Searching crystals of space group P4/mmm for a chosen density

The task is to find, among 9 crystals of space group P4/mmm, one with a density of 5.64 g/cm³, give or take 0.30 g/cm³. Each candidate is calculated in turn with PET-OMAD-S in UPET.

For every candidate, the mean atomic mass is already known:

\begin{tabular}{lr}
\hline
candidate & mean atomic mass (u) \\
\hline
Na2IBr & 63 \\
YTiN2 & 41 \\
Na2IF & 48 \\
Al2CoOs & 76 \\
Ti2TaBi & 121 \\
Na2ICl & 52 \\
CaHf2W2S6 & 87 \\
Ca6BiPCl6 & 50 \\
NaLiSc2Se4 & 54 \\
\hline
\end{tabular}

Past calculations on crystals of space group P4/mmm point to a trend. A higher mean atomic mass mostly comes with a higher density. This guides the choice of candidates.

1. The first calculation is for CaHf2W2S6. It yields 7.65 g/cm³.
2. The result is too high. The next pick is Al2CoOs, with a lower mean atomic mass of 76 u. It returns 10.09 g/cm³.
3. The result for Al2CoOs moved away from the target, against the rule of thumb. So the mean atomic mass is not all that counts. The search goes on. As the value is above the target, YTiN2 is chosen next for its lower mean atomic mass of 41 u. It yields 5.80 g/cm³.

It lies within the tolerance, so this is the crystal that was sought. The search took three runs.